### Finding the pressure that gives Au4SnSb (R3) a chosen density

At which pressure does the density of Au4SnSb (R3) come to 14.23 g/cm³? The tolerance is 0.05 g/cm³. To answer this, I ran PBE calculations in VASP 6.6.1. The set of possible settings is 0, 2, 4, 6 and 8 GPa, and no others can be run.

The first calculation is at 2 GPa. The result is 13.71 g/cm³. So far the result is too low. Since pressure raises the density, the next setting should be 4 GPa. The run with 4 GPa gives 13.97 g/cm³. Following a straight line through the last two points, the target lies near 6.0 GPa. The next run is therefore at 6 GPa. It gives 14.21 g/cm³. This result is within the tolerance of the target. The search ends here.